### Finding the biaxial strain in the (001) plane that gives SnO (P4/nmm) a chosen density

The question here is at which biaxial strain in the (001) plane the density of SnO (P4/nmm) reaches 6.24 g/cm³, within 0.02 g/cm³. I answered it with PBE+D3(BJ) calculations in VASP. Results can be computed for -2, -1, 0, +1 and +2 %, but not for any other setting.

The first calculation is at -2 %. The result is 6.59 g/cm³.

So far the result is too high. Since stretching a crystal usually lowers its density, the next setting should be 0 %. The run with 0 % gives 6.40 g/cm³.

A linear estimate from the last two runs puts the target near +1.7 %. The closest setting I can use is +2 %. The result there is 6.24 g/cm³.

The target of 6.24 g/cm³ is met within the tolerance. The search took three runs.